Here the strain along [001] under uniaxial stress is varied until the calculated band gap of YAlGaN3 (Cm) lies within 0.01 eV of 2.38 eV. All runs use PBE in VASP 6.6.1. The available settings are -1.5, -0.75, 0, +0.75 and +1.5 %, and runs at any other setting are not possible.

At 0 %, the starting point, the result is 2.43 eV. Because the result is too high and one run cannot tell which way to go, -1.5 % is tried as a second setting, giving 2.33 eV. A straight line through the last two runs reaches the target at about -0.75 %. The nearest available setting is -0.75 %, which gives 2.37 eV. The run at -0.75 % gives 2.37 eV, which meets the target of 2.38 eV. In total, three runs were needed.